Calculations with PET-OMat-S in UPET are used to determine the share of La replaced by Lu at which the density of LaS (rock salt) equals 5.89 g/cm³, within 0.10 g/cm³. Calculations can be carried out at the following settings only: 0, 25, 50, 75 and 100 %.

First, the calculation is carried out at 0 %. The result is 5.59 g/cm³.

The first run is made at an extreme setting and yields a value that is too low. The remaining settings all lie on one side of it, so 50 % is chosen next. The result is 6.93 g/cm³.

The results at 0 % and 50 % bracket the target. A run is therefore made at 25 %, between the two, and 6.21 g/cm³ is found.

The target of 5.89 g/cm³ cannot be met with the available settings. It falls between the results for the adjacent settings 0 % and 25 %, neither of which is close enough. The setting 0 % is the nearest, with 5.59 g/cm³. By straight-line interpolation, the target would be reached at about 12 %.